The task is to find the pressure at which the mean nearest-neighbour distance of SeS (P2) reaches 2.210 Å, within 0.001 Å. This is answered by calculations with PBE+D3(BJ) in VASP. Calculations can be carried out only at the following settings: 0, 1.5, 3 and 4.5 GPa.

Starting at 1.5 GPa, the calculation gives 2.203 Å.

As the value falls short of the target and one point gives no direction, a second calculation is carried out at 3 GPa. It yields 2.210 Å. The result agrees with the target of 2.210 Å within the tolerance, so the search is complete after two runs.